For Na2Au2TeSe (P4mm), we look for the pressure at which the mean nearest-neighbour distance comes to 2.883 Å, allowing 0.001 Å either way. We use LDA in SIESTA for each calculation. Only the settings 0, 0.5, 1 and 1.5 GPa can be used for the runs, so we have to pick from this list.

We start at 1 GPa and get 2.875 Å.

The value so far is too low. Since pressure usually brings the atoms closer together, the next run uses 0.5 GPa, and it gives 2.883 Å.

This falls within the tolerance, so the search is finished.